This search looked for the pressure at which Nb3V2N5 (R-3m) had a density of 7.52 g/cm³, within 0.01 g/cm³. All runs used PET-OMat-S in UPET. Runs were limited to 0, 2, 4 and 6 GPa, and the answer was sought among these settings only.

We started at 2 GPa, which gave 7.42 g/cm³.

Because pressure raises the density, a value that was too low pointed towards 6 GPa. The run at 6 GPa gave 7.52 g/cm³. This met the requirement, and no further runs were made.